## Selecting crystals that contain aluminium by their formation energy

We looked for a formation energy of −0.371 eV/atom, within 0.040 eV/atom, among 10 crystals that contain aluminium. One candidate at a time was calculated with PBEsol in the unnamed code.

For each candidate, the mean nearest-neighbour distance has been calculated previously. The values are collected below.

```json
[
  {"candidate": "AlGaCu2SeS3", "structure": "P1", "mean nearest-neighbour distance (Å)": 2.2843},
  {"candidate": "AlAuAsBr", "structure": "Cc", "mean nearest-neighbour distance (Å)": 2.4449},
  {"candidate": "Al5Cu4Ag", "structure": "Cm", "mean nearest-neighbour distance (Å)": 2.4697},
  {"candidate": "Al4GaAsP4", "structure": "R3m", "mean nearest-neighbour distance (Å)": 2.3728},
  {"candidate": "Sc4AlGa2InN8", "structure": "P2/m", "mean nearest-neighbour distance (Å)": 2.1273},
  {"candidate": "AlAgPtRu", "structure": "F-43m", "mean nearest-neighbour distance (Å)": 2.6665},
  {"candidate": "AlNi", "structure": "P2_13", "mean nearest-neighbour distance (Å)": 2.3903},
  {"candidate": "Ba2TaAlO6", "structure": "P4/mmm", "mean nearest-neighbour distance (Å)": 2.1250},
  {"candidate": "Al3Co", "structure": "P6_3/mmc", "mean nearest-neighbour distance (Å)": 2.4124},
  {"candidate": "VAl3", "structure": "I4/mmm", "mean nearest-neighbour distance (Å)": 2.6433}
]
```

Among crystals that contain aluminium, a larger mean nearest-neighbour distance mostly goes with a higher formation energy, according to earlier results. We use this to guide the search.

We started with Al4GaAsP4, which gave −0.510 eV/atom. The value was too low. The next candidate, Al3Co, has a larger mean nearest-neighbour distance of 2.4124 Å, and it gave −0.410 eV/atom. It is therefore the crystal that was looked for. The search required two runs.